There are 10 crystals of four elements to choose from. We want one whose bulk modulus is 209 GPa, within 6 GPa, and we calculate one candidate at a time with PBEsol in VASP. We start from values found in earlier calculations. The following table gives the formation energy for each candidate.

```
candidate           formation energy (eV/atom)
Y2ScAlN4 (R3m)                          -1.660
YAl2Cu3O6 (C2/m)                        -2.179
Cd4TeSe2S (Pm)                          -0.513
In4SbAs2P (I-42m)                       -0.155
SrLaCu4Si4 (Cmmm)                       -0.516
ZnAlSbTe (R3m)                          -0.248
AlGa2AsP2 (Imm2)                        -0.416
V4Co4Si3Ge (P-43m)                      -0.572
Sr2TiMnO6 (Fm-3m)                       -2.857
NaTa2AgO6 (Amm2)                        -2.365
```

Earlier results for crystals of four elements show that those with a higher formation energy mostly have a lower bulk modulus. We use this to guide the choice.

We begin with Y2ScAlN4. Its bulk modulus comes out as 192 GPa. We are below the target, so the next crystal should have a lower formation energy. NaTa2AgO6 fits, with -2.365 eV/atom, and gives 213 GPa. This is within the tolerance of the target, so this crystal is the one we were looking for.